Matching a desired effective electron mass across crystals that contain hafnium

Which of 11 crystals that contain hafnium has an effective electron mass of 0.67 mₑ, within 0.02 mₑ? The effective electron mass is determined for one candidate at a time with FLEUR using PBE. The crystal structures used here had previously been relaxed with r2SCAN.

The band gap of each candidate is known from earlier calculations and is listed in the following table.

| candidate | structure | band gap (eV) |
|---|---|---|
| HfAl2PbO6 | P4/mmm | 2.200 |
| HfSiC2 | P3m1 | 1.247 |
| HfPbO3 | cubic perovskite | 2.471 |
| Ba2HfTiO6 | Fm-3m | 2.480 |
| HfSnC2 | P-4m2 | 0.598 |
| CaHfO3 | cubic perovskite | 3.731 |
| HfO2 | fluorite | 3.827 |
| Mg2ZrHfO6 | Fm-3m | 0.785 |
| HfSnSO2 | P4/mmm | 0.732 |
| NaLaHf2O6 | Fm-3m | 2.719 |
| BaSrHf2O6 | I-42m | 3.953 |

Among crystals that contain hafnium, earlier results indicate that a larger band gap mostly goes together with a larger effective electron mass, which served as a guide in selecting the next candidate.

1. The first calculation, for HfSnC2, returns 0.31 mₑ.
2. Too low a result leads next to Mg2ZrHfO6, whose band gap of 0.785 eV is larger, and the calculation gives 0.24 mₑ.
3. Against expectation, Mg2ZrHfO6 takes the search further from the target, showing that the band gap does not account for everything. As the result falls short of the target, the search turns to a crystal with a larger band gap, namely HfSiC2 (1.247 eV), and obtains 0.35 mₑ.
4. The linear estimate points to a band gap of about 2.591 eV, and among the crystals still available Ba2HfTiO6, at 2.480 eV, lies closest. It gives 0.66 mₑ.

This crystal is therefore the one that was sought, and the search ended there.